Using VASP 6.6.1 and PBE, we look for the biaxial strain in the (0001) plane at which the calculated strain normal to the plane of SiO2 (P3_121) equals -0.18 %, allowing a deviation of 0.03 %. For this task, the runs have been set up at -1.5, -0.75, +0.75 and +1.5 % and at no other settings.

Our first run is at +1.5 %, and it comes out at -0.24 %.
Since the value is too low and a crystal that is stretched in a plane usually gets thinner across it, there is no need to test settings on the other side. The next run, at -0.75 %, produces 0.15 %.
The target now lies between the results at -0.75 % and +1.5 %, so we try +0.75 %, which lies between them. It gives -0.17 %.
Since the value now falls within the tolerance, no further runs are needed, and the search finishes after three runs.